To determine which of 10 crystals of space group P6_3/mmc has a linear thermal expansion coefficient at 300 K of 14.8 ×10⁻⁶/K (tolerance 1.0 ×10⁻⁶/K), successive PBEsol calculations were performed in Quantum ESPRESSO, one candidate at a time.

The shear modulus of each candidate, as obtained in earlier calculations, appears in the table below.

```
candidate,shear modulus (GPa)
LiNbO2,108.8
KZnAs,25.3
Na3As,14.0
KNbS2,50.5
Na3P,15.2
NaNbO2,93.2
KNbO2,97.7
ScAgO2,39.9
AlCuO2,83.1
SrAuSb,30.9
```

Earlier data for crystals of space group P6_3/mmc suggest that the shear modulus and the linear thermal expansion coefficient at 300 K vary in opposite directions: where the shear modulus is higher, the linear thermal expansion coefficient at 300 K is mostly smaller. The choice of candidates followed this pattern. LiNbO2 was calculated first, with a linear thermal expansion coefficient at 300 K of 11.0 ×10⁻⁶/K. With the result below the target, the search moved to NaNbO2, whose shear modulus is lower at 93.2 GPa, and obtained 9.5 ×10⁻⁶/K. Contrary to the rule of thumb, the value for NaNbO2 lies further from the target, so the shear modulus is not all that matters. The search was continued. Since the value was too low, KNbS2 was calculated next, its shear modulus of 50.5 GPa being lower. The result was 10.0 ×10⁻⁶/K. To raise the value, a candidate with a lower shear modulus was selected. SrAuSb, with 30.9 GPa, gave 14.5 ×10⁻⁶/K. As the value lies within the tolerance, this is the crystal sought, found after four runs.